# Finding the strain along [010] under uniaxial stress that gives Bi2TeO6 (Cmce) a target minimum direct gap

The goal is the strain along [010] under uniaxial stress that brings the minimum direct gap of Bi2TeO6 (Cmce) to 1.412 eV, within 0.005 eV. We calculate with PBEsol in VASP 6.6.1. A run is possible at -1, 0, +1 and +2 %, and at no setting in between or beyond.

At 0 %, the first calculation yields 1.339 eV. Too low, but one run leaves the direction unknown. We therefore run at -1 %, which yields 1.305 eV.

Drawing a straight line through the last two results, we expect the target at about +2.1 %. The run at +2 %, the nearest option, yields 1.410 eV. The result is close enough to the target, and no further run is needed.